The question is at which pressure the maximum zone-centre phonon frequency without LO shift of BaZrO3 (cubic perovskite) reaches 525 cm⁻¹, within 4 cm⁻¹. This can be answered with calculations using PBE in VASP. Only the following settings can be run: 0, 3, 6 and 9 GPa.

A first run at 0 GPa comes out at 470 cm⁻¹. The first run used a setting at one end of the range, and its value came out too low. That leaves only the settings on one side, so the next run uses 6 GPa. It gives 516 cm⁻¹. The last step went the right way but not far enough, so the next run is at 9 GPa, further on. It gives 537 cm⁻¹. Between the neighbouring settings 6 GPa and 9 GPa the result passes through 525 cm⁻¹, but neither run lands within tolerance, so no setting qualifies. The nearest is 6 GPa, giving 516 cm⁻¹. A linear estimate between the two places the target near 7.3 GPa.